Finding the biaxial strain in the (001) plane that gives LiInO (P4/mmm) the wanted mean nearest-neighbour distance

Our question is this: which biaxial strain in the (001) plane brings the mean nearest-neighbour distance of LiInO (P4/mmm) to 2.1358 Å, to within 0.0020 Å? To find out, we run calculations with PBEsol in VASP 6.6.1. We can only run the calculations at the following settings: -2.25, -1.5, -0.75 and 0 %. Values in between are not available.

We start at 0 % and get 2.1498 Å.

So far the value is too high. Here some physics helps: stretching a crystal usually moves its atoms apart. Following that, we try -0.75 % and get 2.1403 Å.

That was the right direction, but we are still short of the target. Going on to -2.25 % gives 2.1213 Å.

The target lies between the results at -2.25 % and -0.75 %, so the next run is at -1.5 %, which lies between them. It gives 2.1308 Å.

The settings -1.5 % and -0.75 % are neighbours, and the target of 2.1358 Å lies between their results, but neither result is within the tolerance. The closest is -0.75 %, with 2.1403 Å. A straight line between the two results reaches the target at about -1.11 %.

Here are all the runs from this walkthrough, shown in the order we ran them.

```
strain (%)  mean nearest-neighbour distance (Å)
0                                        2.1498
-0.75                                    2.1403
-2.25                                    2.1213
-1.5                                     2.1308
```